## Finding the biaxial strain in the (0001) plane that gives Si7SnC8 (P3m1) a chosen band gap

The question is which biaxial strain in the (0001) plane gives Si7SnC8 (P3m1) a band gap of 2.216 eV, with a tolerance of 0.020 eV. Runs with GFN1-xTB in tblite settle it. We can run the calculation only at -2.4, -1.2, 0, +1.2 and +2.4 %.

We start the search at 0 %, which gives 2.029 eV. The result lies below the target. Since a single run does not show the direction, we try -1.2 % next and obtain 1.903 eV.

The last step goes the wrong way, so we turn to +2.4 %, on the other side. It gives 2.225 eV. The result is close enough to the target of 2.216 eV, so no further run is needed.